We look for the strain along [11-20] under uniaxial stress that gives AlInP2 (R3m) a volume per atom of 24.01 Å³, within 0.02 Å³. Each run is a GFN1-xTB calculation in tblite. The available settings are -2.4, -1.2, 0, +1.2 and +2.4 %. No other values can be used.

The first run is at 0 %. It gives 23.89 Å³. The value so far is too low. Since stretching a crystal usually gives it more volume, we move to +2.4 %. It gives 24.11 Å³. A linear estimate from the last two runs gives about +1.3 %. The nearest setting available is +1.2 %. There we get 24.00 Å³. This is within the tolerance, so the search ends.